## Finding the share of Al replaced by In that gives ScAl3O6 (R3) a chosen mean nearest-neighbour distance

Calculations with PBEsol, run in GPAW 26.7.0, can tell us at which share of Al replaced by In the mean nearest-neighbour distance of ScAl3O6 (R3) comes to 1.9864 Å, within a tolerance of 0.0090 Å. Only the following settings can be computed: 0, 33.3, 66.7 and 100 %.

At 100 %, the starting point, the result is 2.1010 Å.

The first run already used a setting at one end of the available range, and its result came out too high. That leaves only settings on one side to try, so the next run uses 66.7 %. It gives 1.9877 Å.

This is close enough to the target of 1.9864 Å, so the search stops after two runs.